At which biaxial strain in the (010) plane does the density of Ni3Pd2PtSi3 (Amm2) reach 9.56 g/cm³, within 0.01 g/cm³? We answer this with PBE calculations in VASP 6.6.1. Only the settings -1.6, -0.8, 0, +0.8 and +1.6 % can be computed, and the search is restricted to them.

We start at −1.6 % and obtain 9.74 g/cm³.

So far the result is too high. It is known that stretching a crystal usually lowers its density. This points to −0.8 % as the next setting, which yields 9.67 g/cm³.

A linear estimate from the last two runs puts the target near +0.46 %. We run at +0.8 %, the closest available setting, and obtain 9.56 g/cm³.

That meets the target of 9.56 g/cm³ within the tolerance. The search ends after three runs.